Among 12 crystals that contain arsenic, we seek one with a density of 3.2 g/cm³ (within 0.1 g/cm³). Candidates are calculated singly, with LDA in GPAW, until one meets this. As a guide, the table below shows the mean atomic mass of each candidate, known beforehand.

| candidate | structure | mean atomic mass (u) |
|---|---|---|
| Al2AsP | R3m | 39.96 |
| GaTlAsP | Pmm2 | 95.00 |
| Ga2AsP | P-4m2 | 61.34 |
| AlInAs2 | P3m1 | 72.91 |
| AlInAsP | R3m | 61.92 |
| ZnCdSi2As4 | I-4 | 66.71 |
| Ga2AsP | Pmc2_1 | 61.34 |
| Ga6SbAs5 | P3m1 | 76.23 |
| SrFe2As2 | I4/mmm | 69.83 |
| SrCd2As2 | P-3m1 | 92.46 |
| Al4GaIn3As8 | Amm2 | 70.09 |
| Al2AsP | Pmc2_1 | 39.96 |

Earlier results for crystals that contain arsenic show that those with a higher mean atomic mass mostly have a higher density. This guides the choice of the next candidate.

The first candidate is Ga2AsP (Pmc2_1), whose density comes out as 4.8 g/cm³.

The result is above the target. We therefore move to a lower mean atomic mass and take Al2AsP (R3m) (39.96 u), which gives 3.1 g/cm³.

This crystal is therefore the one we were looking for, and no further candidates need checking.